Task: among 17 crystals of three elements, find one with a density of 3.2 g/cm³ to within 0.4 g/cm³. Candidates are calculated one after another with PET-OMat-S in UPET 0.3.1.

We already have the mean atomic mass for all candidates, listed here:

| candidate | structure | mean atomic mass (u) |
|---|---|---|
| HfTi2N3 | P-3m1 | 52.71 |
| Ga2PdPt | P4/mmm | 110.24 |
| Nb6AlGa | Pm-3 | 81.77 |
| Hf3Fe8W | P3m1 | 97.17 |
| Ca3SnH2 | Cmcm | 40.16 |
| NbVSi2 | R-3m | 50.00 |
| Ge2SnPb | Cm | 117.79 |
| CdSn3Te4 | Pm-3m | 122.37 |
| Ba2Ni5Ge4 | C2/m | 78.06 |
| HfTiN | Pm | 80.12 |
| Si3GeC2 | Cm | 30.15 |
| LaHf3Bi5 | P-62m | 191.03 |
| La4C2N5 | C2/m | 59.06 |
| YAl3Ag2 | P6/mmm | 64.27 |
| SrPdAs | P6_3/mmc | 89.65 |
| B3P2N | Imm2 | 18.06 |
| Mn6AlSn | P-6m2 | 59.42 |

The choice is guided by earlier results for crystals of three elements, where a higher mean atomic mass mostly came with a higher density.

We started with NbVSi2. Its density comes out at 5.2 g/cm³. Too high, so we chose B3P2N, with a lower mean atomic mass of 18.06 u. It gives 3.1 g/cm³. That matches 3.2 g/cm³ within the tolerance, so this is our crystal.